## Among crystals of space group R-3m: finding a crystal with a given maximum zone-centre phonon frequency without LO shift

The question was which of 11 crystals of space group R-3m had a maximum zone-centre phonon frequency without LO shift of 162.29 cm⁻¹, within 20.00 cm⁻¹. We calculated the maximum zone-centre phonon frequency without LO shift one candidate at a time, with PET-MAD-S 1.6 in UPET 0.3.1. Earlier calculations gave the bulk modulus of each candidate. The table lists them.

| candidate | bulk modulus (GPa) |
|---|---|
| GaPd3Pb2 | 101 |
| Sr2AsBr | 30 |
| KNaI2 | 15 |
| CsLuF4 | 59 |
| Zr5CN4 | 214 |
| Zr2Hf2AsC3 | 185 |
| Lu2Y | 41 |
| Li4BrN | 38 |
| YSc4N5 | 181 |
| ZrTa4C5 | 248 |
| CaGa2Sb2 | 46 |

We relied on a trend seen in crystals of space group R-3m. Where the bulk modulus was higher, the maximum zone-centre phonon frequency without LO shift was mostly higher too. The next candidate was picked on that basis.

The search began with YSc4N5, which gave 645.58 cm⁻¹.

This was too high. We picked KNaI2, with a lower bulk modulus of 15 GPa. The result was 151.51 cm⁻¹.

This was the crystal we were looking for. The search stopped.